Screening crystals of three elements for a target effective hole mass

The task is to find, among 10 crystals of three elements, a crystal whose effective hole mass is 2.2 mₑ within 0.1 mₑ. Each candidate is calculated in turn with vdW-DF-C09, using SIESTA. It should be borne in mind that the atomic positions and cell shapes come from a prior relaxation with PBE. Earlier calculations have provided the band gap for every candidate. These are collected in the following table.

| candidate | band gap (eV) |
|---|---|
| AlGaO3 (Cm) | 2.86 |
| MgZn3O4 (P3m1) | 1.17 |
| Hf3TiS8 (P-4m2) | 0.33 |
| Sc5Al3N8 (Pm) | 0.41 |
| ZrHf3S8 (P-4m2) | 0.60 |
| Ga5As3P2 (I-4m2) | 0.61 |
| Mg3CdO4 (C2/m) | 2.19 |
| ZrSi3O8 (R3m) | 4.65 |
| NbBiO4 (P-4m2) | 0.44 |
| Si3SnO8 (R3m) | 2.96 |

Previous results for crystals of three elements suggest that a larger band gap generally accompanies a larger effective hole mass. The choice of candidate is guided by this.

For the first candidate, Sc5Al3N8, we obtain an effective hole mass of 0.4 mₑ. That is too low, so we turn to a crystal with a larger band gap: AlGaO3, whose band gap is 2.86 eV. It gives 4.0 mₑ. A linear estimate from the last two results points to a band gap of roughly 1.64 eV. Among those not yet tried, MgZn3O4 lies nearest with 1.17 eV, and we obtain 0.8 mₑ. Drawing a straight line through the two most recent results, we expect the target near a band gap of 1.91 eV. The closest remaining candidate is Mg3CdO4, at 2.19 eV, which yields 1.2 mₑ. The search closes without a result. Both the rule used to choose candidates and the values computed so far point to a band gap in the interval from 2.19 eV to 2.86 eV, and no candidate left untested lies in it. Of the crystals examined, Mg3CdO4 came closest, at 1.2 mₑ.